### CsRbLi4Cl6 (C2/m): finding the biaxial strain in the (001) plane for a given band gap

Question: at which biaxial strain in the (001) plane does the band gap of CsRbLi4Cl6 (C2/m) reach 5.157 eV, within 0.005 eV? Calculations with PBE in VASP 6.6.1 answer it. Only the following settings are available: -1, -0.5, 0, +0.5 and +1 %.

The first run is at 0 %. It gives 5.185 eV. This is too high. One run does not show the direction. A second run at -0.5 % gives 5.210 eV.

By a linear estimate the target lies near +0.56 %. The nearest setting available is +0.5 %. Result: 5.158 eV. The result is close enough to the target 5.157 eV. No further run is needed.